## Reaching a target in-plane stress in InAs (wurtzite) by varying the biaxial strain in the (11-20) plane

The question: at which biaxial strain in the (11-20) plane does the in-plane stress of InAs (wurtzite) reach −0.474 GPa, within 0.100 GPa? Calculations with PBEsol in VASP answer it. Only the settings -1, -0.5, +0.5 and +1 % are open to us.

The search starts at +1 %, which gives 1.008 GPa.
So far the value is too high. We know that more stretching needs more tensile stress. The search therefore moves to −0.5 %. The result is −0.492 GPa.
The target was −0.474 GPa. This result lies within the tolerance, so we stop after two runs.